This search concerns 10 films that contain germanium, of which one with an ionisation energy within 0.1 eV of 4.0 eV is to be found. Each candidate is evaluated separately in VASP 6.6.1 with r2SCAN. These calculations start from structures relaxed with a different method, PBEsol. The table below lists the band gap of the candidates, as determined in earlier calculations.

```
candidate          crystal structure              film  band gap (eV)
Ge4Te2SeS(010)                    Cm            10.0 Å           0.75
Ge4SnTe2S3(11-20)                R3m             8.1 Å           0.93
Ag2GeS3(100)                  Cmc2_1            17.5 Å           1.25
GeTe(11-20)                      R3m            10.4 Å           0.62
SiGeSn2(11-20)                   R3m   8.5 Å, H-capped           0.99
GeSnTe2(110)                  P4/mmm             6.1 Å           0.35
TiGe2O6(001)                      C2             5.8 Å           2.83
SiGe(001)                       C2/m  13.4 Å, H-capped           1.18
MgGeN2(100)                   Pna2_1            13.7 Å           1.83
ZrGeTe4(110)                  Cmc2_1             7.7 Å           0.74
```

Earlier results for films that contain germanium show that those with a larger band gap mostly have a higher ionisation energy. This is used to guide the choice of candidates.

The search begins with Ge4SnTe2S3(11-20), giving 4.9 eV. To bring the value down, the search moved to a smaller band gap: GeTe(11-20), with 0.62 eV, gave 4.8 eV. Since the value was above the target, GeSnTe2(110) was tried next, with a smaller band gap of 0.35 eV. The result was 3.9 eV. With this result inside the tolerance, the search among the crystals was concluded after three runs.